Which of the crystals with the Heusler structure has the desired Debye temperature?

Which of 11 crystals with the Heusler structure has a Debye temperature of 440.51 K, within 8.00 K? The Debye temperature is calculated with PBEsol in the unnamed code, one candidate at a time. Previous calculations have established the mean nearest-neighbour distance of all the candidates, which are summarised in the table below.

| candidate | mean nearest-neighbour distance (Å) |
|---|---|
| TiNbMo2 | 2.737 |
| LuMnRh2 | 2.733 |
| VFeRu2 | 2.559 |
| AlRu2Mo | 2.622 |
| LiTa2Mo | 2.743 |
| TaNbW2 | 2.777 |
| PaInRu2 | 2.858 |
| FeRu2Sn | 2.662 |
| Ti2PtMo | 2.690 |
| VRuGe2 | 2.626 |
| TiTaW2 | 2.752 |

Earlier results for crystals with the Heusler structure show that those with a larger mean nearest-neighbour distance mostly have a lower Debye temperature, and this guides the choice among the candidates.

Beginning with FeRu2Sn, the Debye temperature is found to be 408.75 K. The result falls short of the target, and the search turns to a smaller mean nearest-neighbour distance. The choice is VRuGe2, at 2.626 Å, which yields 268.47 K. Here the rule of thumb fails: VRuGe2 moves the result away from the target, showing that the mean nearest-neighbour distance does not tell the whole story. The search carries on. Since the value is too low, the next candidate should have a smaller mean nearest-neighbour distance. VFeRu2, with 2.559 Å, gives 469.09 K. The result exceeds the target, and the search turns to a larger mean nearest-neighbour distance. The choice is AlRu2Mo, at 2.622 Å, which yields 437.34 K. This crystal is therefore the one sought, and the search ends here.